# Choice of pressure to reach a specified density for Nb (bcc)

Using tblite with GFN1-xTB, a series of runs is made to locate the pressure at which the density of Nb (bcc) matches 8.614 g/cm³ to within 0.050 g/cm³. Calculations can be run only at the following settings: 0, 4, 8 and 16 GPa.

Run one is made at 0 GPa and gives 8.073 g/cm³. The value so far is too low. Since pressure raises the density, the next setting lies on the side this indicates, and 4 GPa gives 8.368 g/cm³.

A straight line through the last two runs reaches the target at about 7.3 GPa. The nearest available setting is 8 GPa, which gives 8.613 g/cm³. With this the target of 8.614 g/cm³ is met to within tolerance, and no further runs are needed.